Among 11 crystals of space group I-4, which one has a band gap of 1.234 eV, within 0.040 eV? Calculations with PBE+D3(BJ) in GPAW check one candidate at a time. The structures come from an earlier relaxation with PBEsol. Each candidate's mean atomic mass is known in advance. It is given below.

| candidate | mean atomic mass (u) |
|---|---|
| Ga4As2PN | 59.2 |
| CdHgSnSe4 | 106.8 |
| Ga2CdSe4 | 81.1 |
| GaCu2BS4 | 42.0 |
| CdHgSnTe4 | 134.6 |
| AlGaAg2S4 | 55.1 |
| AlGaAg2Se4 | 78.5 |
| GeSnSe4 | 84.5 |
| Ag2HgI4 | 132.0 |
| SiGeSn2O8 | 38.8 |
| Ga2HgSe4 | 93.7 |

Earlier results for crystals of space group I-4 show that a higher mean atomic mass mostly goes with a smaller band gap. We use this to choose.

1. The calculation for Ga2CdSe4 comes first. It gives a band gap of 1.487 eV.
2. This is too high, so we need a higher mean atomic mass. Ga2HgSe4 has 93.7 u. Its result is 1.066 eV.
3. Draw a straight line through the last two results. It meets the target at a mean atomic mass of about 88.7 u. So we try GeSnSe4, whose mean atomic mass is 84.5 u. It gives 1.233 eV.

This is the crystal we were looking for.